A crystal with the target band gap among crystals of space group I-42d

To find which of 15 crystals of space group I-42d has a band gap of 7.5 eV within 0.1 eV, I calculated the candidates one by one with LDA in SIESTA 5.4.2.

The following table lists the mean atomic mass of each candidate, which was known before the search.

| candidate | mean atomic mass (u) |
|---|---|
| AlAgTe2 | 97.51 |
| Si3Sn | 50.74 |
| SiPbAs2 | 96.28 |
| MgGeAs2 | 61.69 |
| LiAlS2 | 24.51 |
| CO2 | 14.67 |
| GaAuTe2 | 130.47 |
| ZnSiP2 | 38.85 |
| AlCuS2 | 38.66 |
| CdSiSb2 | 96.00 |
| AlAuS2 | 72.02 |
| ZnSnSb2 | 106.90 |
| AlAgS2 | 49.74 |
| GePbAs2 | 107.42 |
| AlAgSe2 | 73.20 |

Among crystals of space group I-42d, a higher mean atomic mass has mostly gone with a smaller band gap in earlier results, and I chose candidates accordingly.

The first candidate is AlAgS2, whose band gap comes out as 2.0 eV. Because this is too low, I picked CO2 next, with a lower mean atomic mass (14.67 u). The calculation yields 7.5 eV. For CO2, I obtain 7.5 eV, which satisfies the target after two runs.